## Finding the strain along [11-20] under uniaxial stress that gives LaCrGe3 (P6_3/mmc) the wanted uniaxial stress

The target was a uniaxial stress of -5.98 GPa for LaCrGe3 (P6_3/mmc), with a tolerance of 0.50 GPa, and the setting to find was the strain along [11-20] under uniaxial stress. All runs used PBE in VASP. The calculations could only be run at -3, -1.5, +1.5 and +3 %.

Starting at +1.5 %, I got 2.52 GPa. Since more stretching needs more tensile stress and the current value was too high, the next run went to -3 %. That run gave -5.71 GPa. That was within the tolerance of the target, so the search stopped there.